### Setting the band gap of HfTiO4 (I-4m2) by variation of biaxial strain in the (001) plane

The biaxial strain in the (001) plane giving a band gap of 2.36 eV ± 0.02 eV for HfTiO4 (I-4m2) is sought. Runs are made with PBEsol in VASP. Calculations can be carried out at -2.4, -1.2, 0, +1.2 and +2.4 % and at no other settings.

Run 1, at 0 %: 2.25 eV. Below target. To learn the direction, +1.2 % is tried next: 2.15 eV. The linear estimate is about -1.3 %. Nearest setting: -1.2 %. Result: 2.37 eV. This meets the target of 2.36 eV within the tolerance. No further runs were made.